For CdSnP2 (I-42d) I looked for the share of P replaced by As that gives a density of 5.621 g/cm³, accepting a deviation of up to 0.040 g/cm³. The calculations were done with PBEsol in VASP. For this check, calculations are possible at 0, 25, 50, 75 and 100 % only, and I cannot add intermediate settings.

The first run, at 50 %, gives 5.279 g/cm³. The result lies below the target. To see which way the value moves, I made a second run at 75 %. It comes out at 5.470 g/cm³.

A straight line through the last two runs reaches the target at about 95 %. The nearest available setting is 100 %, which gives 5.644 g/cm³. The result is within tolerance of the target, so no further runs are needed. Total: three runs.